You vary the biaxial strain in the (001) plane for Al2In2CdHgO8 (Pm) until its volume per atom comes to 12.356 Å³ within 0.020 Å³. The calculations run in SIESTA with AM05. Only the settings -2.4, -1.6, -0.8 and 0 % are available for runs.

The search begins at −2.4 %, which gives 12.231 Å³.

The current value is too low. From physics we know that stretching a crystal usually gives it more volume, so −1.6 % is the sensible next choice. It yields 12.351 Å³.

That meets the target within the tolerance. The search ends here, after two runs.